Calculations with rev-vdW-DF2 in VASP 6.6.1, one candidate at a time, look for a density of 5.832 g/cm³ within 0.100 g/cm³ among 15 crystals that contain tellurium.

Mean atomic mass, already known, for each candidate:

| candidate | structure | mean atomic mass (u) |
|---|---|---|
| ZrPbTe3 | R3m | 136 |
| Y2Ge2Te5 | P-3m1 | 107 |
| ReTeS | P-3m1 | 115 |
| SnTe | NiAs type | 123 |
| Zr2SnTe6 | P-3m1 | 119 |
| SbAs3Te4Se2 | Pm | 101 |
| Mo4Te6SeS | P3m1 | 105 |
| SnPb4TeSe4 | R3m | 139 |
| GeSnTe4 | P-3m1 | 117 |
| Ti2TeS3 | P3m1 | 53 |
| ScGe2BiTe5 | P3m1 | 115 |
| NbPtTe2Se2 | P3m1 | 117 |
| NbWTe2S2 | P-6m2 | 99 |
| Mo2TeS3 | P-6m2 | 69 |
| P2TeSeS | C2/m | 60 |

Among crystals that contain tellurium, those with a higher mean atomic mass have mostly had a higher density in earlier results, which guides the search. Starting with P2TeSeS: density 4.275 g/cm³. Since the result falls short, the next pick has a higher mean atomic mass: NbWTe2S2 at 99 u, yielding 7.524 g/cm³. The last two results, joined linearly, point to a mean atomic mass of about 79 u. Of those left, Mo2TeS3 is closest (69 u). Result 5.896 g/cm³. Close enough to 5.832 g/cm³, so this is the crystal sought.